The mean nearest-neighbour distance of Ge5Sn (P3m1) and the pressure that delivers it

The question is simple: for which pressure does the mean nearest-neighbour distance of Ge5Sn (P3m1) come to 2.4530 Å, within a margin of 0.0050 Å? Calculations with MACE-MPA-0 in MACE supply the answer. Only certain settings are open to the calculations here, namely 0, 1.5, 3 and 6 GPa.

The opening run is made at 1.5 GPa and returns 2.4849 Å.

Because pressure usually brings the atoms closer together, a value that is too high points towards 3 GPa. Running that setting yields 2.4691 Å.

The direction was right but the step too short, so the next run goes further, to 6 GPa, and yields 2.4418 Å.

The target of 2.4530 Å falls in the gap between two neighbouring settings, 3 GPa and 6 GPa, and neither result is within the tolerance. The search therefore stops with 6 GPa as the closest, at 2.4418 Å. Drawing a straight line between the two results suggests the target would be met at about 4.8 GPa.

For reference, all the runs are gathered in the table that follows, in the order they were made.

```
pressure (GPa)	mean nearest-neighbour distance (Å)
1.5	2.4849
3	2.4691
6	2.4418
```